The biaxial strain in the (0001) plane is sought at which GaInTeSe (P-3m1) has a density of 5.378 g/cm³, to within 0.010 g/cm³. The density is calculated with PBE+D3(BJ) using GPAW. Calculations are available only at the following settings: -1, 0, +1 and +2 %.

At +1 %, the first run yields 5.446 g/cm³.
It is known that stretching a crystal usually lowers its density. As the value was too high, the search moved to +2 %, and the result was 5.375 g/cm³.
This meets the target: at +2 %, the value is 5.375 g/cm³, found after two runs.
Between the runs, the interpolated setting for exactly 5.378 g/cm³ is about +1.96 %.